# A search of crystals that contain titanium for a given formation energy

Which of the 14 crystals that contain titanium has a formation energy of -2.5942 eV/atom? A result within 0.1000 eV/atom is accepted, and the formation energy is obtained for each candidate separately from PBEsol calculations in VASP 6.6.1. Earlier calculations give the mean nearest-neighbour distance of the candidates, which is tabulated below.

| candidate | structure | mean nearest-neighbour distance (Å) |
|---|---|---|
| MgTi2PbO6 | I4mm | 1.929 |
| ZrTi2GeO8 | P-4m2 | 1.921 |
| Ti2SiCN2 | P3m1 | 2.020 |
| Zr3Ti2Ge3 | P6_3/mcm | 2.708 |
| TiCrAgS4 | P2/m | 2.412 |
| La2TiAlS6 | P4/mmm | 2.498 |
| Ti3SiO8 | Cmmm | 1.858 |
| TiNb2Mo3N6 | P3m1 | 2.161 |
| ScTiInC | P-6m2 | 2.396 |
| TiNiGe | Pnma | 2.424 |
| TiCd2 | P6_3/mmc | 2.839 |
| Sr3TiSnO7 | I4mm | 2.119 |
| Ti2NbMoC4 | Cmm2 | 2.171 |
| TiTaNbVO8 | Pmm2 | 1.873 |

Earlier results for crystals that contain titanium show that those with a larger mean nearest-neighbour distance mostly have a higher formation energy. This is used to guide the choice of the next candidate.

A first calculation is made for TiCd2, giving 0.1386 eV/atom.

The value lies above the target. A candidate with a smaller mean nearest-neighbour distance is therefore needed, and Ti2SiCN2, with 2.020 Å, is calculated, giving -1.1374 eV/atom.

Since the result exceeds the target, the next candidate should have a smaller mean nearest-neighbour distance. Ti3SiO8 is chosen (1.858 Å), and -3.0240 eV/atom is obtained.

A straight-line estimate gives a mean nearest-neighbour distance of approximately 1.895 Å for the target. Of the candidates left, TiTaNbVO8 lies nearest, at 1.873 Å, and a value of -2.6570 eV/atom is found.

The crystal sought has thus been found, after four runs.